Searching crystals that contain zirconium for a set electronic permittivity

Which of 10 crystals that contain zirconium had an electronic permittivity of 6.866, within 0.080? We calculated one candidate after another with PBEsol in the unnamed code. The band gap of each candidate was known from earlier calculations:

```
candidate,structure,band gap (eV)
BaZr2GeO6,Pmm2,3.1
Zr2HfN4,I-42d,1.4
BaZr2PbO6,I-42m,3.3
ZrSnO3,P4mm,1.3
ZrSi4GeN8,Pm,2.5
ZrHf3O8,P-42m,4.4
BaZrO3,cubic perovskite,3.2
ZrHfGe2O8,I-4,4.0
ZrHfPb2O6,P4/mmm,2.4
ZrSi4GeN8,C2/m,1.3
```

The choice was guided by earlier results for crystals that contain zirconium: a larger band gap mostly went with a lower electronic permittivity.

The search began with ZrHfGe2O8, at 4.864.

Too low: the next choice was Zr2HfN4, whose band gap was smaller at 1.4 eV. The result was 7.137.

The result was above the target, so ZrSi4GeN8 (Pm) came next, at a larger band gap of 2.5 eV. It gave 5.152.

Since the result was too low, we chose ZrHfPb2O6, with a smaller band gap of 2.4 eV. It gave 6.867.

This was the crystal being looked for, and the search ended there.